This search looks for the pressure at which the lattice parameter a of Si3Ge3Sn2 (P3m1) equals 4.0225 Å within 0.0070 Å. Each run is a PET-OMAD-S calculation in UPET. The available settings are 0, 2, 4 and 8 GPa. I cannot run the calculation at any other value.

At 4 GPa, the first calculation yields 3.9884 Å. At this point the result was too low. It is known that pressure usually shortens the lattice parameters, so the next run used 2 GPa and gave 4.0247 Å. This result is close enough to the target of 4.0225 Å, and I end the search after two runs. By interpolation between runs, the setting for exactly 4.0225 Å is about 2.12 GPa.